This example shows how to search for the pressure that brings the lattice parameter c of Mn3Al6NiCu2 (P2/m) to 8.513 Å, within 0.001 Å. Each run is a SevenNet-0 calculation in SevenNet 0.13.0. Only the following settings are available for the runs: 0, 1.5, 3, 4.5 and 6 GPa.

Starting at 0 GPa, we obtain 8.521 Å.

So far the value is too high. Since pressure usually shortens the lattice parameters, the next setting to try is 3 GPa, which gives 8.513 Å. The result is close enough to the target value of 8.513 Å, so no further runs are needed.